This page tracks a search among 8 crystals of space group Cm. The goal is an effective electron mass of 0.089 mₑ, give or take 0.004 mₑ. Candidates are calculated one by one with PBE+D3(BJ) in CP2K.

Earlier calculations cover the band gap of each candidate. The values are collected in this table.

| candidate | band gap (eV) |
|---|---|
| In6Se5S | 0.36 |
| Cd6TeSe2S3 | 0.47 |
| GaIn3Se4 | 0.30 |
| MgZn2CdTe4 | 1.10 |
| MgZn2CdS4 | 1.92 |
| AlGaIn2O6 | 1.58 |
| MgZn2CdO4 | 0.72 |
| MgZn2CdSe4 | 1.19 |

Earlier results for crystals of space group Cm show a trend. Those with a larger band gap mostly have a larger effective electron mass. We use this to guide the choice.

Candidate 1 is MgZn2CdS4. It gives 0.178 mₑ.

This is too high. So we pick a crystal with a smaller band gap: MgZn2CdTe4, at 1.10 eV. It gives 0.088 mₑ.

This is the crystal the search was after. It took two runs to find it.